At which pressure does the lattice parameter c of YZrHf2 (P-6m2) reach 10.345 Å, within 0.003 Å? This is answered here by calculations with vdW-DF-C09 in SIESTA. For reference, the available settings are 0, 0.5, 1 and 1.5 GPa, and no others.

We begin at 0.5 GPa, which gives 10.329 Å. So far the result is too low, and pressure usually shortens the lattice parameters. The search therefore continues with 0 GPa, and the value becomes 10.346 Å.

This lies within the tolerance, so the search ends after two runs. The exact target of 10.345 Å would lie at about 0.029 GPa, by interpolation between the runs.